### Controlling the lattice parameter a of BaZr2PbO6 (Amm2) with the pressure

To find the pressure at which BaZr2PbO6 (Amm2) has a lattice parameter a of 8.191 Å (within 0.009 Å), I ran PBEsol calculations in Quantum ESPRESSO. Only 0, 3, 6, 9 and 12 GPa are available as settings for the runs.

The first run is at 0 GPa and gives 8.318 Å.

So far the value is too high. The next setting follows from the fact that pressure usually shortens the lattice parameters, which points to 6 GPa. Its result is 8.219 Å.

From the last two runs, a linear estimate lands at about 7.7 GPa. At 9 GPa, the closest setting available, the result is 8.173 Å.

Neither 6 GPa nor 9 GPa gets within the tolerance of the target value 8.191 Å, although the target lies between their results and no setting lies between them. 9 GPa is nearer, at 8.173 Å. Linear interpolation between the two gives about 7.8 GPa.

The table below lists every run from the steps above in chronological order.

\begin{tabular}{lr}
\hline
pressure (GPa) & a (Å) \\
\hline
0 & 8.318 \\
6 & 8.219 \\
9 & 8.173 \\
\hline
\end{tabular}